## Adjusting pressure to set the volume per atom of InN (zinc blende)

This search determines the pressure that brings the volume per atom of InN (zinc blende) to 14.76 Å³, within 0.07 Å³. Calculations use optB86b-vdW and are performed in VASP 6.6.1. Runs are available only at the following settings: 0, 5, 10 and 15 GPa.

Starting at 0 GPa, the result is 15.82 Å³.

Because pressure lowers the volume per atom, and the value obtained so far is too high, the search moves to 10 GPa. This run gives 14.79 Å³.

The search is terminated: the tolerance is satisfied after two runs.